Adjustment of share of Hf replaced by Zr to set the lattice parameter a of HfWN2 (P-6)

This section determines, by r2SCAN calculations in VASP, the share of Hf replaced by Zr that brings the lattice parameter a of HfWN2 (P-6) to 5.258 Å within 0.002 Å. Only the settings 0, 33.3, 66.7 and 100 % can be computed.

The first run, at 0 %, gives 5.231 Å. An extreme setting was used first and gave a value below the target. The search is thus confined to the settings on the opposite side, of which 66.7 % is taken next. It yields 5.257 Å. The result lies within the tolerance, so the search ends here.